Searching crystals of space group Pm-3m for a target density of states near the Fermi level

Among 11 crystals of space group Pm-3m, one with a density of states near the Fermi level of 0.39 states/eV per atom, within 0.02 states/eV per atom, is sought. Candidates are calculated one at a time with rSCAN in GPAW. The table lists the volume per atom for each candidate, taken from earlier calculations.

| candidate | volume per atom (Å³) |
|---|---|
| Sb | 29.6 |
| S | 16.9 |
| YC6 | 9.3 |
| In | 28.0 |
| As | 20.0 |
| YGa6 | 28.9 |
| Sn | 28.6 |
| Se | 22.2 |
| Te | 32.4 |
| LaB6 | 10.2 |
| YB6 | 9.7 |

Within crystals of space group Pm-3m, volume per atom and density of states near the Fermi level mostly rise together in earlier results, with a larger volume per atom giving a higher density of states near the Fermi level. This guides which candidate comes next.

The first candidate is Sn, and its density of states near the Fermi level comes out as 0.55 states/eV per atom. That is too high, so a crystal with a smaller volume per atom comes next: As, with 20.0 Å³. It gives 0.40 states/eV per atom. Its result matches the target of 0.39 states/eV per atom within the tolerance, and the search stops after two runs.